## Search for the biaxial strain in the (001) plane that gives HfS3 (P2_1/m) a target minimum optical phonon frequency

At which biaxial strain in the (001) plane does HfS3 (P2_1/m) have a minimum optical phonon frequency of 69.74 cm⁻¹? A deviation of up to 0.60 cm⁻¹ is accepted. The search uses PBE+D3(BJ) calculations run in VASP. No runs can be made at settings other than 0, +1.5, +3 and +4.5 %.

At 0 %, the first run gives 72.79 cm⁻¹.

The first run used a setting at one end of the range. Its result was too high. Only settings on one side now remain. The next run uses +1.5 %. It gives 69.95 cm⁻¹. This lies within the tolerance. The search ends after two runs.